To find the biaxial strain in the (001) plane at which HfSnTe4 (I-4) has a density of 5.39 g/cm³, within 0.01 g/cm³, a series of PBE calculations was run in VASP. Only the settings -2.4, -1.2, 0, +1.2 and +2.4 % were available for the runs.

A first calculation at 0 % returns 5.43 g/cm³. At this point the result is too high. It is known that stretching a crystal usually lowers its density. This points the search toward +2.4 %, where the value is 5.30 g/cm³. According to a straight line through the previous two runs, the target lies at about +0.7 %. At +1.2 %, the setting closest to this, the calculation gives 5.36 g/cm³. Both neighbouring settings, 0 % and +1.2 %, miss the tolerance, although the target of 5.39 g/cm³ lies between their results. The search therefore reports +1.2 % as the closest, with 5.36 g/cm³. Interpolating linearly between the two results gives an estimate of about +0.7 %.